Goal: a mean nearest-neighbour distance of 1.921 Å for Al2GaN3 (P3m1), within 0.001 Å, by choosing the biaxial strain in the (0001) plane. Method: PBE, run in VASP. Only the settings 0, +1, +2 and +3 % are open to us.

The starting point is 0 %. There the value is 1.912 Å. So far the value is too low. We know that stretching a crystal usually moves its atoms apart. The search therefore moves to +1 %. The result is 1.918 Å. The direction was correct. The step was too short. At +2 %, further along, the value is 1.923 Å. The target, 1.921 Å, falls between the results for +1 % and +2 %. These two settings are neighbours. Neither run comes within the tolerance. +2 % is closest, with 1.923 Å. Linear interpolation puts the target at about +1.6 %.